## Screening of crystals of four elements by maximum zone-centre phonon frequency without LO shift

Among 12 crystals of four elements, one with a maximum zone-centre phonon frequency without LO shift of 391.7 cm⁻¹, within 20.0 cm⁻¹, was sought. Each candidate was calculated in turn with MACE-MPA-0+D3(BJ) in MACE.

Values of the bulk modulus from earlier calculations are given below for all candidates.

```
candidate    structure  bulk modulus (GPa)
YSc3GaN5           R3m              197.71
Sc2AlInO6           R3              180.85
Lu2YGaO6         P-6m2              153.06
Cu2WSe2S2         Fmm2               28.74
Ca2SiGeN4          I-4              132.47
Al3Ga2As3P2        R3m               86.99
AlGaP2Se8           C2               27.63
ScBiSeO2          I4mm               73.12
Mg4TiSiO8        F-43m              168.33
BaCaSb4O12       P-31m               97.18
HfGe2SnO8          I-4              208.02
In6Te2Se3S          Cm               22.77
```

Previous results for crystals of four elements indicated that the maximum zone-centre phonon frequency without LO shift mostly rose with the bulk modulus, those with a higher bulk modulus having a higher maximum zone-centre phonon frequency without LO shift. The search followed this.

For YSc3GaN5, the first candidate, the maximum zone-centre phonon frequency without LO shift came out as 630.4 cm⁻¹.

This was too high, so a crystal with a lower bulk modulus came next: BaCaSb4O12, whose bulk modulus was 97.18 GPa. It gave 656.0 cm⁻¹.

With BaCaSb4O12, the result moved away from the target despite its bulk modulus. The rule of thumb did not hold here, and the search went on. Being too high, the result pointed to a lower bulk modulus. In6Te2Se3S (22.77 GPa) was calculated next and gave 262.8 cm⁻¹.

A straight line through the last two results put the target at a bulk modulus of about 47.16 GPa. Of the candidates left, Cu2WSe2S2 came nearest, at 28.74 GPa, and gave 403.1 cm⁻¹.

The crystal sought had been found, after four runs.